The aim is to find the pressure at which the lattice parameter a of SrS (rock salt) reaches 5.85 Å, within 0.01 Å. This is determined by calculations with PBEsol in VASP. Runs can be performed at 0, 1, 2, 3 and 4 GPa, and at no other setting.

A first calculation at 0 GPa gives 5.98 Å. It is known that pressure usually shortens the lattice parameters. As the value was too high, the search moved to 1 GPa, and the result was 5.94 Å. A straight line through the last two runs reaches the target at about 3.3 GPa. The nearest available setting is 3 GPa, which gives 5.88 Å. The linear estimate from the last two runs is about 4.0 GPa. The run is made at 4 GPa, the nearest available setting, and gives 5.85 Å. The deviation from the target is within the tolerance. The search therefore ends.